# Volume per atom of Ga4AsPN2 (Pm) as a function of biaxial strain in the (010) plane

This entry determines the biaxial strain in the (010) plane at which Ga4AsPN2 (Pm) attains a volume per atom of 16.46 Å³, within a tolerance of 0.03 Å³. The calculations use PBEsol and were run in VASP. It should be understood that results can be obtained solely at 0, +0.8, +1.6 and +2.4 %.

At +0.8 %, the starting point, the result is 16.22 Å³.

The next run uses +1.6 % and gives 16.38 Å³. This setting was chosen because the value so far was too low, and stretching a crystal usually gives it more volume.

The previous step was in the correct direction but insufficient. Continuing to +2.4 % gives 16.53 Å³.

Although the target of 16.46 Å³ is enclosed by the results for +1.6 % and +2.4 %, two neighbouring settings, both miss the tolerance. The best available setting is therefore +2.4 %, with 16.53 Å³. By linear interpolation, the target would be reached at about +2.03 %.

The table below records each run in the sequence in which it was performed.

```
strain (%),volume per atom (Å³)
0.8,16.22
1.6,16.38
2.4,16.53
```